To locate the share of Pt replaced by Pd that brings the density of Ni3Pt3SiGe2 (Pm) to 11.630 g/cm³ (tolerance 0.200 g/cm³), we carried out a series of PBEsol calculations with GPAW 26.7.0. Calculations are available only at the following settings: 0, 33.3, 66.7 and 100 %.

At 0 %, the calculation gives 12.935 g/cm³. Since the initial calculation was performed at the extreme setting and already exceeded the target, the search could continue in one direction only. The setting 33.3 % was examined next and yielded 11.768 g/cm³. This lies within the tolerance of the target value, and the search therefore stops here.